Adjusting the mean nearest-neighbour distance of Si3Ge2Sn (Imm2) by biaxial strain in the (001) plane

The question for Si3Ge2Sn (Imm2) is at which biaxial strain in the (001) plane its mean nearest-neighbour distance reaches 2.454 Å, within 0.001 Å. We answer it with PET-OMat-S calculations in UPET. The calculations can only be run at the following settings: -1, -0.5, 0, +0.5 and +1 %.

The search begins at +0.5 %, where the value is 2.464 Å. As stretching a crystal usually moves its atoms apart, and the present value is too high, the search moves towards 0 %. With this setting we obtain 2.459 Å. A straight line through the last two runs reaches the target at about -0.50 %. The nearest setting available is -0.5 %, which gives 2.454 Å. With this value inside the tolerance, the search is complete after three runs.